Which share of Nb replaced by Ti brings the volume per atom of ZrNbN2 (P4/mmm) to 10.82 Å³ within 0.02 Å³? Runs with PBEsol in Quantum ESPRESSO 7.5 answer this. Calculations exist for 0, 33.3, 66.7 and 100 % and for no other settings.

At 33.3 %, the first run gives 10.96 Å³. This is too high. One run does not show which way to go, so we try 100 %. It gives 10.69 Å³.

The linear estimate is about 68 %. We use 66.7 %, the nearest setting, and obtain 10.82 Å³. This is within the tolerance, so the search ends.